We are looking for a crystal among 11 crystals that contain palladium whose maximum zone-centre phonon frequency without LO shift is 118 cm⁻¹, give or take 8 cm⁻¹. Each candidate is calculated separately with PET-OMat-S in UPET.

Here are the mean nearest-neighbour distances of the candidates, all from earlier calculations.

| candidate | structure | mean nearest-neighbour distance (Å) |
|---|---|---|
| AgPdSn | I4/mmm | 2.7868 |
| MnFeCo3Pd3 | Amm2 | 2.5548 |
| InAuPdSn | F-43m | 2.9921 |
| Co3Pd | P-6m2 | 2.4889 |
| Ni3Pd3Sn2 | Pm | 2.6604 |
| AgAuPdSn | Pm | 2.8544 |
| TiAlPdAs | Pmn2_1 | 2.5455 |
| Au4Pd | C2/m | 2.8645 |
| NiPd5Si2Ge | Amm2 | 2.4248 |
| MnPd2Sb | Heusler | 2.8003 |
| Na4PdPtC4 | P-3m1 | 1.9730 |

For crystals that contain palladium, earlier results suggest that the mean nearest-neighbour distance and the maximum zone-centre phonon frequency without LO shift move in opposite directions: a larger mean nearest-neighbour distance mostly means a lower maximum zone-centre phonon frequency without LO shift. The choice of candidate follows this rule.

1. For MnPd2Sb, the first crystal we try, the result is 150 cm⁻¹.
2. To bring the result down, we choose AgAuPdSn, whose mean nearest-neighbour distance of 2.8544 Å is larger. Its result is 156 cm⁻¹.
3. The result for AgAuPdSn breaks the rule of thumb, a reminder that the mean nearest-neighbour distance is not the only factor. The search continues. We are above the target. The next crystal, Au4Pd, has a larger mean nearest-neighbour distance (2.8645 Å) and gives 157 cm⁻¹.
4. The result for Au4Pd breaks the rule of thumb, a reminder that the mean nearest-neighbour distance is not the only factor. The search continues. Since the result is too high, the next candidate should have a larger mean nearest-neighbour distance. We take InAuPdSn (2.9921 Å) and get 121 cm⁻¹.

That matches the target within the tolerance, and the search ends with this crystal.